r2SCAN calculations in the unnamed plane-wave code, one candidate at a time, are used to find which of 11 films that contain gallium reaches an ionisation energy of 4.891 eV within 0.030 eV. Geometries come from an earlier relaxation with PBE. From earlier calculations, the candidates have the following band gaps:

| candidate | crystal structure | film | band gap (eV) |
|---|---|---|---|
| LiGaTe2(11-20) | R3m | 15.4 Å | 0.733 |
| Ga2SbAs(11-20) | R3m | 6.4 Å | 0.357 |
| Ga2InAs3(010) | Imm2 | 12.5 Å | 0.997 |
| GaInAsN(11-20) | R3m | 5.6 Å | 0.301 |
| GaIn5As6(010) | Cm | 6.5 Å | 0.829 |
| Ga2AsN(11-20) | R3m | 3.6 Å | 2.267 |
| GaInAs2(11-20) | R3m | 4.2 Å | 1.834 |
| GaIn2Sb2As(010) | Cm | 4.5 Å | 1.409 |
| Ga3InN4(010) | Cm | 8.3 Å | 1.351 |
| GaAlSb2(11-20) | R3m | 11.0 Å | 0.823 |
| Ga6Sb3AsP2(10-10) | P31m | 6.2 Å | 0.687 |

Guided by earlier results, in which films that contain gallium with a larger band gap mostly show a higher ionisation energy, the search proceeds accordingly.

Ga6Sb3AsP2(10-10) is tried first, with an ionisation energy of 5.257 eV. Too high. A smaller band gap is needed, so GaInAsN(11-20) (band gap 0.301 eV) is calculated, giving 4.895 eV. With this result, the crystal matching 4.891 eV is found.